**Search for the thickness of a film with (110) faces at which NaCl (rock salt) reaches a target ionisation energy**

Sought: the thickness of a film with (110) faces at which NaCl (rock salt) has an ionisation energy of 7.307 eV, within 0.006 eV. Calculated with HSE06@PBE in GPAW 26.7.0. All calculations used structures relaxed earlier with PBE. Calculations can be run at 4, 8.1, 12.1 and 16.1 Å only.

First run at 8.1 Å: 7.389 eV. Too high, with no direction known from one run. A second run at 16.1 Å yields 7.311 eV. The result is within the tolerance, and the search stops.